HfTi2 (C2/m), density of states near the Fermi level. Want 1.29 states/eV per atom, within 0.01 states/eV per atom. Will scan thickness of a film with (100) faces. PBE calculations in GPAW. We can compute at 5.3, 10.6, 15.9 and 21.2 Å and at no other settings.

First run at 21.2 Å: 1.24 states/eV per atom. The value from the first run was too low. That run was already at an end of the available settings. So the search moves to the one side left. Next is 15.9 Å, with 1.28 states/eV per atom. That is within the tolerance. We stop here.